**Finding the share of Ga replaced by In that gives MgGa2O4 (spinel) a target band gap**

This search asks at which share of Ga replaced by In the band gap of MgGa2O4 (spinel) reaches 2.05 eV, within 0.06 eV. PBE calculations in VASP 6.6.1 answer it. For this question, the data set offers runs at 0, 25, 50, 75 and 100 % and nowhere else.

We start at 100 % and obtain 1.83 eV.

A value that is too low at the outermost setting leaves only one direction open. The search therefore tries 50 % next and obtains 2.09 eV.

The result is close enough to the target, and no further run is needed.

Interpolating between runs puts exactly 2.05 eV at about 57.7 %.